# NbCuO3 (R-3c): volume per atom controlled by biaxial strain in the (0001) plane

For NbCuO3 (R-3c), the biaxial strain in the (0001) plane is sought at which the volume per atom comes to 11.363 Å³ (within 0.020 Å³). The runs use PBE in the unnamed plane-wave code. Only the settings -2, -1, 0, +1 and +2 % are available for runs.

At 0 % the first run gives 11.281 Å³.

The result so far is too low. As stretching a crystal usually gives it more volume, the search moves to +2 %, which yields 11.462 Å³.

A linear estimate from the last two runs gives about +0.9 %. The next run uses the nearest setting, +1 %, and gives 11.374 Å³.

This lies within the tolerance of the target, so no further run is needed. Total: three runs.